The question is which strain along [11-20] under uniaxial stress brings the uniaxial stress of TaReW2S8 (P-6m2) to 1.7 GPa, within 0.3 GPa. Each run uses PBE+D3(BJ) in the unnamed code. The search is limited to runs at -2, -1, +1 and +2 %.

A first calculation at +2 % yields 3.1 GPa. It is known that more stretching needs more tensile stress. With the current value too high, the next setting is +1 %, giving 1.6 GPa.

That is close enough to 1.7 GPa, within tolerance, so no further run is made. By interpolation, about +1.07 % would give exactly 1.7 GPa.